Sought: the pressure that gives LuNbO4 (P-4m2) a volume per atom of 10.921 Å³, within 0.050 Å³. All runs were made with PBE in Quantum ESPRESSO. No settings other than 0, 5, 10, 15 and 20 GPa were considered in the calculations.

First, a run at 0 GPa is performed, giving 11.225 Å³.

The next run used 5 GPa, which gave 10.906 Å³. This setting was chosen on the side indicated by physics, since pressure lowers the volume per atom and the preceding value was too high.

The deviation from the target is within the tolerance. The search was therefore closed.